The aim is to find, among 9 crystals of two elements, one whose density comes to 7.64 g/cm³, within 0.30 g/cm³. I ran PET-OMat-S in UPET for one candidate at a time. Here are the candidates with their mean atomic mass, which I had before the search.

| candidate | structure | mean atomic mass (u) |
|---|---|---|
| Fe2Pd | CdI2 type | 73 |
| HfTa2 | cubic Laves | 180 |
| NbCr2 | cubic Laves | 66 |
| MgCd3 | P-6m2 | 90 |
| Nb3Sn | Pm-3n | 99 |
| PtRu11 | Pmm2 | 109 |
| Mn3Ga | I4/mmm | 59 |
| RuOs | WC type | 146 |
| VIr | Cmmm | 122 |

For crystals of two elements, the earlier data suggest a pattern: the mean atomic mass and the density mostly rise together. So when I needed a higher density, I looked at candidates with a higher mean atomic mass. For the first candidate, HfTa2, I obtained 15.00 g/cm³. The value lies above the target, so I went on to PtRu11, whose mean atomic mass is lower (109 u). It gave 13.01 g/cm³. Since the result was too high, the next candidate needed a lower mean atomic mass. I chose Mn3Ga, with 59 u, and got 7.83 g/cm³. With this result within the tolerance, the search is over after three runs, and this is the crystal I was after.